Search over biaxial strain in the (100) plane for a chosen strain normal to the plane of Zr4Nb2CN5 (Pm)

At which biaxial strain in the (100) plane does the strain normal to the plane of Zr4Nb2CN5 (Pm) come to 1.1 %, within 0.2 %? This was answered with SevenNet-l3i5 calculations in SevenNet 0.13.0. Runs were possible only at -2, -1, +1 and +2 %.

Run 1 was made at -2 % and gave 2.1 %.

The last value came out too high. As a crystal that is stretched in a plane usually gets thinner across it, the appropriate side was clear, and -1 % produced 1.0 %.

This was close enough to 1.1 % to end the search. In total it took two runs.

The runs, interpolated, gave about -1.09 % as the setting for exactly 1.1 %.